# Matching a wanted band gap within crystals that contain germanium

Which of 14 crystals that contain germanium has a band gap of 6.401 eV, within 0.200 eV? The band gap is calculated for one candidate at a time with HSEsol in VASP. The calculations start from structures that were relaxed earlier with PBEsol.

The candidates are listed below together with their mean atomic mass, which does not need to be calculated.

| candidate | structure | mean atomic mass (u) |
|---|---|---|
| Si2Ge3SnN8 | Pm | 36 |
| Sc2SiGeO7 | Cm | 28 |
| Si4GePbN8 | Pm | 36 |
| Ca6SiGeO2 | Imm2 | 37 |
| Ti3GeO8 | Cm | 29 |
| Si3Ge7 | R3m | 59 |
| Ti2GeSnO8 | P-1 | 35 |
| Ge4Se3S5 | Cm | 57 |
| Si7Ge3 | R3m | 41 |
| SiGeO4 | F-43m | 27 |
| Si5Ge | Imm2 | 36 |
| Cd2GeSnP4 | Fmm2 | 68 |
| Si5Ge3 | P-43m | 45 |
| In2Ag2GeS6 | Cc | 65 |

For crystals that contain germanium, earlier results indicate that the band gap is mostly smaller where the mean atomic mass is higher. The search uses this to decide which candidate to try.

For the first candidate, Si5Ge, the calculation gives 1.067 eV. The result is below the target. The search therefore moves to a crystal with a lower mean atomic mass, SiGeO4 (27 u), which gives 6.239 eV. With this result inside the tolerance, the crystal is identified, and the workflow stops after two runs.